The task: among 8 crystals of space group I4/m, find one with an effective hole mass of 0.9 mₑ, within 0.1 mₑ. Each candidate is calculated in turn with r2SCAN in VASP.

Below is the band gap of each candidate, taken from earlier calculations.

| candidate | band gap (eV) |
|---|---|
| Ba2WPbO6 | 2.356 |
| Ca2NbBiO6 | 2.339 |
| ZrTiPb2O6 | 2.495 |
| BaTiO3 | 2.916 |
| Sc4AlN5 | 0.677 |
| Sc4InN5 | 1.315 |
| Sr2NbBiO6 | 2.463 |
| Sc4GaN5 | 0.958 |

The choice is guided by earlier results. In crystals of space group I4/m, a larger band gap mostly comes with a larger effective hole mass.

1. The search begins with Ba2WPbO6. It gives 0.4 mₑ.
2. The value is below the target. Next is BaTiO3, with a larger band gap of 2.916 eV. It gives 2.2 mₑ.
3. Linear estimate: band gap near 2.512 eV. Of the remaining crystals, ZrTiPb2O6 is closest (2.495 eV). The calculation gives 0.7 mₑ.

The search ends here without a match. From the results so far and the rule behind the search, the wanted crystal should have a band gap between 2.495 eV and 2.916 eV. None of the untried candidates falls in that range. The closest result came from ZrTiPb2O6, at 0.7 mₑ.